## Search over biaxial strain in the (001) plane for a target c-axis Drude plasma energy of TiCu (P4/nmm)

Target: c-axis Drude plasma energy of TiCu (P4/nmm) equal to 3.886 eV, within 0.020 eV. The biaxial strain in the (001) plane needed is found from PBEsol calculations in the unnamed code. Only the settings 0, +1, +2 and +3 % are available for calculation.

The first run is made at 0 %. Result: 3.979 eV.

The first run was made at an end of the available range and gave a value that was too high, so only settings on one side remain. +2 % was run next and gave 3.722 eV.

The last two runs, joined by a straight line, put the target near +0.7 %. At +1 %, the nearest available setting, 3.882 eV is obtained.

This meets the target of 3.886 eV within the tolerance. No further runs were made.